# Finding a crystal with a wanted band gap among crystals that contain gallium

Which of these 12 crystals that contain gallium reaches a band gap of 0.27 eV, to within 0.05 eV? To find out, we run PBE+D3(BJ) calculations in GPAW, one crystal after another.

Earlier calculations give the mean nearest-neighbour distance of all candidates, collected in the following table.

| candidate | mean nearest-neighbour distance (Å) |
|---|---|
| AlGa2InS6 (Cm) | 2.3267 |
| Al3Ga5S8 (P3m1) | 2.3397 |
| GaAuSb2Se5 (P3m1) | 2.7466 |
| Ga2CdSe4 (I-4) | 2.4704 |
| Al4Ga2In2Te3Se5 (Pm) | 2.5157 |
| GaSe (rock salt) | 2.7232 |
| AlGaIn2Te2Se2 (Pm) | 2.5836 |
| GaAuS2 (P-6m2) | 2.3842 |
| GaAs (wurtzite) | 2.4661 |
| Ga3AsP2 (P3m1) | 2.3897 |
| GaAgTeSe (P-6m2) | 2.5343 |
| AlGaIn2Se2S2 (Pm) | 2.4755 |

Previous results for crystals that contain gallium show band gap mostly decreasing as mean nearest-neighbour distance increases, so the candidates are chosen with that in mind. Our first calculation is for Ga3AsP2, with a result of 1.12 eV. Too high, so we pick a candidate with a larger mean nearest-neighbour distance. AlGaIn2Te2Se2 has 2.5836 Å and gives 0.26 eV. This crystal meets the target within the tolerance. The search took two runs in total.